We want to find the biaxial strain in the (100) plane at which CsPbBrCl2 (P4/mmm) has a density of 4.186 g/cm³, give or take 0.020 g/cm³. The runs use PBE in Quantum ESPRESSO. The settings available for a run are -2.4, -1.2, 0, +1.2 and +2.4 %, and nothing in between.

At 0 %, the first calculation comes out at 4.109 g/cm³. Running -2.4 % next gives 4.278 g/cm³. This setting was chosen because the value was too low and stretching a crystal usually lowers its density. A straight line through the last two runs reaches the target at about -1.1 %. The nearest available setting is -1.2 %, which gives 4.193 g/cm³. Since the value is within the tolerance, the workflow stops at this point.